# Finding a crystal with a given effective hole mass among crystals that contain scandium

Among 8 crystals that contain scandium, the one with an effective hole mass of 1.295 mₑ is to be found, to within 0.030 mₑ. The candidates are calculated one at a time in CP2K with optB88-vdW. For the relaxation of the crystal structures, which was done before these calculations, PBE had been used. The band gap of each candidate is known from earlier calculations and is listed in the following table.

```
candidate     structure  band gap (eV)
Sc5Al3N8           P2/m           0.56
Sc2Al2GaInN6         C2           1.79
ScGaBN3            P3m1           2.34
ScTaO4           P2_1/c           3.73
Sc5InN6            C2/m           0.79
YSc4Al4InN10        P-1           1.04
NaScHf2O6         I-42m           3.12
Sc2Ga2InN5         R-3m           0.97
```

Earlier results for crystals that contain scandium show that those with a larger band gap mostly have a larger effective hole mass. This is used to guide the choice of the next candidate.

The first candidate is ScTaO4, for which an effective hole mass of 1.948 mₑ is obtained.

This result is too high, so a crystal with a smaller band gap is chosen next: ScGaBN3, whose band gap is 2.34 eV. It gives 0.639 mₑ.

The next candidate is chosen with a straight line through the last two results, which meets the target at a band gap of about 3.04 eV. This is closest to NaScHf2O6 (3.12 eV), which gives 1.279 mₑ.

The target, 1.295 mₑ, is met within the tolerance, so the search ends with this crystal after three runs.